## Finding a crystal with a target formation energy among crystals of three elements

We look for a formation energy of -3.453 eV/atom, within 0.100 eV/atom, among 12 crystals of three elements, calculating one candidate at a time with PBEsol+D3(BJ)-ATM in the unnamed plane-wave code.

Earlier calculations give the volume per atom of each candidate:

```
candidate         structure  volume per atom (Å³)
Mg2AlTl               F-43m                  21.1
GaInTe2               P-6m2                  30.6
Zr4Se3S5                 Cm                  21.6
Al3AsP2                P3m1                  20.8
ReMoS4                P-6m2                  16.2
YAlO3                I4/mcm                   9.8
GaInS2                P-6m2                  22.6
GaInSe2               P-6m2                  25.4
In4SbP3               P-43m                  26.8
LiAlO2             P4_12_12                  10.2
YAlO3      cubic perovskite                   9.8
Hf4Se3S5                 Cm                  21.4
```

We can use a trend from earlier results: in crystals of three elements, a larger volume per atom usually comes with a higher formation energy. The calculation for Mg2AlTl, the first candidate, gives 0.117 eV/atom. To come down, we choose YAlO3 (I4/mcm), whose volume per atom is smaller, at 9.8 Å³. Its result is -3.458 eV/atom. This crystal meets the target within the tolerance, and the search ends after two runs.